At what strain along [010] under uniaxial stress does the mean nearest-neighbour distance of Si2Ge3Sn (Imm2) equal 2.395 Å to within 0.001 Å? This is determined by LDA calculations in CP2K 2026.2. Calculations are available only at the following settings: -3, -2, -1 and 0 %.

Run 1: at 0 %, result 2.402 Å.

Present result: too high. Relevant relation: stretching a crystal usually moves its atoms apart. Next setting: −2 %. Result at −2 %: 2.388 Å.

The linear estimate based on the last two runs is −1.0 %. At −1 %, the nearest setting available, the result is 2.395 Å.

The deviation from 2.395 Å is within the tolerance. The search is complete after three runs.